TiTaAl10 (R-3): solving for the biaxial strain in the (11-20) plane at a given volume per atom

Question: at which biaxial strain in the (11-20) plane does the volume per atom of TiTaAl10 (R-3) reach 15.888 Å³, within 0.020 Å³? We answer it with calculations using PBEsol in VASP 6.6.1. The available settings are -1.5, -1, -0.5 and 0 %. There are no runs at any other setting.

First run, at 0 %: 15.995 Å³. The value so far is too high. Since stretching a crystal usually gives it more volume, the next setting to try is −1 %, on the side that this points to. It gives 15.783 Å³. A linear estimate from the last two runs gives about −0.50 %. The closest available setting is −0.5 %, and it gives 15.889 Å³. Inside the tolerance. The search finishes after three runs.